Which of 11 crystals of two elements has a mean nearest-neighbour distance of 2.57 Å within 0.03 Å? To answer this, candidates were calculated one after another using PBEsol as implemented in Quantum ESPRESSO.

The table below lists the candidates together with their mean atomic mass, which is known in advance.

```
candidate           mean atomic mass (u)
SbAs (CsCl type)                   98.34
LiBr (CsCl type)                   43.42
HfRh3 (Cu3Au type)                121.81
SnO2 (fluorite)                    50.24
HgSn3 (P6_3/mmc)                  139.18
PdRu (P4/nmm)                     103.75
CdPd (CsCl type)                  109.41
Si7Sn (P-4m2)                      39.41
V2W (cubic Laves)                  95.24
Co3Si2 (P-6m2)                     46.59
SiO2 (Pna2_1)                      20.03
```

The choice of the next candidate draws on earlier results for crystals of two elements, in which a higher mean atomic mass was mostly accompanied by a larger mean nearest-neighbour distance.

1. Starting with HfRh3, the calculated mean nearest-neighbour distance is 2.75 Å.
2. As the result exceeds the target, we turned to CdPd, whose mean atomic mass is lower (109.41 u). The calculated value is 2.78 Å.
3. For CdPd, the value departs from the target instead of approaching it. The mean atomic mass alone therefore does not account for the trend. Since the result is too high, a candidate with a lower mean atomic mass was selected, namely SbAs (98.34 u), which gives 3.06 Å.
4. The calculation for SbAs runs counter to the rule of thumb, indicating that factors other than the mean atomic mass also play a role. Being above the target, this result points to a lower mean atomic mass. SnO2, with 50.24 u, was therefore calculated next and gives 2.20 Å.
5. Being below the target, this result points to a higher mean atomic mass. V2W, with 95.24 u, was therefore calculated next and gives 2.59 Å.

This crystal meets the requirement, and no further candidates were examined.